The goal is a crystal with an in-plane Young's modulus of 85 N/m. A deviation of up to 3 N/m is accepted. There are 11 single layers to choose from. We calculate them one by one with SevenNet-0 in SevenNet.

The mean nearest-neighbour distance of each candidate is known from earlier calculations. The values are listed below.

| candidate | mean nearest-neighbour distance (Å) |
|---|---|
| CaBr2 | 2.93 |
| In6TeSe3S2 | 2.65 |
| PtTe2 | 2.71 |
| InBiSe3 | 2.79 |
| PbSe | 2.84 |
| InTe | 2.86 |
| PtSe2 | 2.54 |
| Hf2BrN2F | 2.29 |
| WS2 | 2.42 |
| BN | 1.45 |
| BiCl3 | 2.75 |

Earlier results for single layers show that those with a larger mean nearest-neighbour distance mostly have a lower in-plane Young's modulus. This guides the choice of candidate. For InTe, the first candidate, the in-plane Young's modulus is 28 N/m. Too low. The next candidate should have a smaller mean nearest-neighbour distance. WS2, at 2.42 Å, gives 78 N/m. By a straight line through the last two results, the target needs a mean nearest-neighbour distance of about 2.36 Å. We pick Hf2BrN2F, whose mean nearest-neighbour distance of 2.29 Å is closest. It gives 84 N/m. This crystal meets the target of 85 N/m. No more candidates need testing.